To find which of 14 crystals of space group Pmmm has a density of 3.31 g/cm³ within 0.30 g/cm³, calculations with PET-OMAD-S in UPET 0.3.1 were carried out candidate by candidate. Each candidate's mean atomic mass, known beforehand, is shown below.

```
candidate      mean atomic mass (u)
AlGaCu                        53.42
NiPdPtRu                     115.32
TaVSi2                        72.02
Ge4Se3S                       69.94
Pb4Se3S                      137.22
ZrTiSi2                       48.82
Sn4Se3S                       92.98
Ta3NbSi4                      93.51
SnPb3Se2S2                   120.30
Ti2TaVSi4                     55.00
TiTaCo2Rh2Ru2                 94.33
ZrTeO4F2                      40.10
LiInS2                        46.47
Li3Cu3AsN                     37.55
```

For crystals of space group Pmmm, earlier results indicate that the density is mostly higher where the mean atomic mass is higher. This was taken into account when the candidates were chosen.

The calculation for TaVSi2, taken first, gave 8.50 g/cm³. Too high a result led to the choice of a crystal with a lower mean atomic mass, namely Li3Cu3AsN (37.55 u), which yielded 3.19 g/cm³. This crystal was therefore identified as the one sought, after two runs.